SiGe (zinc blende): thickness of a hydrogen-capped film with (110) faces required for a given band gap

This search determined the thickness of a hydrogen-capped film with (110) faces at which the band gap of SiGe (zinc blende) equalled 1.4 eV within 0.1 eV, using PBEsol in Quantum ESPRESSO. The runs were restricted to the following settings: 5.9, 9.8, 13.8 and 17.7 Å.

The search began at 13.8 Å, where the calculation gave 0.8 eV. The result fell short of the target, but one run alone did not indicate the direction. A second run at 9.8 Å gave 1.0 eV. The last step had gone the right way but not far enough, so the next run was made further on, at 5.9 Å. It gave 1.4 eV. This lay within the tolerance, and no further settings were tried.